Screening crystals that contain germanium for a target band gap

Problem: which of 12 crystals that contain germanium has a band gap of 2.5 eV, within 0.1 eV? The band gap is calculated for one candidate at a time with r2SCAN in VASP 6.6.1. The mean atomic mass of each candidate is already known and listed below.

| candidate | structure | mean atomic mass (u) |
|---|---|---|
| Ta2SiGe | Pmc2_1 | 115.7 |
| ZnCu2GeS4 | I-4 | 49.2 |
| Ge2SnS2O4 | P1 | 43.6 |
| NiIrGe | Amm2 | 107.8 |
| MgGeO3 | R32 | 29.0 |
| GePbTe2 | Pm | 133.8 |
| GeSn3O8 | Cmmm | 46.4 |
| Co4Si3Ge | R3 | 49.1 |
| SiGe9Sn2 | Cm | 76.6 |
| Ba4Ge2Te3Se4S | Pm | 101.8 |
| TiGeN2O | Cm | 32.9 |
| SiGe3O8 | C2/m | 31.2 |

For crystals that contain germanium, a higher mean atomic mass mostly goes with a smaller band gap, as earlier results show. We use this to choose.

1. We begin with NiIrGe and obtain 0.0 eV.
2. Too low, then. Next is TiGeN2O, whose mean atomic mass of 32.9 u is lower, and it yields 2.5 eV.

With this crystal the search ends after two runs.